Which of 12 crystals of space group Cm that contain nitrogen has a band gap of 3.3 eV, within 0.1 eV? The band gap is calculated with PBE0@PBE in GPAW 26.7.0, one candidate at a time. All structures used here had first been relaxed with PBE. Each candidate's mean atomic mass is known beforehand and is shown in the following table.

```
candidate	mean atomic mass (u)
LiSiGeN3	25
AlGaIn2N4	48
Ga3InN4	48
InB2N3	30
AlB7N8	13
AlGa4InN6	42
Al2Ga2AsP2N	43
YAl3N4	28
Na2LiC3N3O3	15
Y5GaN6	50
NaSiGeN3	28
AlGaInN3	42
```

Since earlier results for crystals of space group Cm that contain nitrogen show that those with a higher mean atomic mass mostly have a smaller band gap, the mean atomic mass of each candidate offered a guide to where its band gap would lie.

Starting with InB2N3, the calculation gives 4.3 eV. This is too high, so a crystal with a higher mean atomic mass is next: AlGa4InN6, whose mean atomic mass is 42 u. It gives 3.3 eV. This crystal is the one that was looked for, and the search ends after two runs.